Question: at which pressure does the density of Ti2O (CdI2 type) reach 5.245 g/cm³, within 0.008 g/cm³? We answer this with PBEsol calculations in VASP 6.6.1. Runs can be done at 0, 2, 4 and 6 GPa and nowhere else. Any answer has to come from one of these settings.

The search begins at 0 GPa, with a result of 5.194 g/cm³.

The search stands at a value that is too low. It is known that pressure raises the density. Following that, the next setting is 4 GPa. It gives 5.296 g/cm³.

A straight line through the last two points hits the target near 2.0 GPa. Running at 2 GPa, the closest setting, gives 5.246 g/cm³.

That is close enough to 5.245 g/cm³. We stop after three runs.